For GaInS2 (I4/mcm), we look for the share of In replaced by Ag that brings the refractive index at 193 nm to 2.08, allowing a deviation of 0.02, and we do so by running r2SCAN calculations in VASP 6.6.1. Here the choice is limited: a run can be performed at 0, 25, 50, 75 and 100 %, and at no other setting.

We begin at 100 %, where the calculation yields 2.24. A value that is too high at an end of the range tells us which way to go, since settings exist on one side only. The next step is 50 %, and this run gives 2.02. If we draw a straight line through the last two results, it meets the target at roughly 64 %. We therefore run at 75 %, the closest setting available, and obtain 2.09. Since this is within the tolerance of the target, the search ends at this point.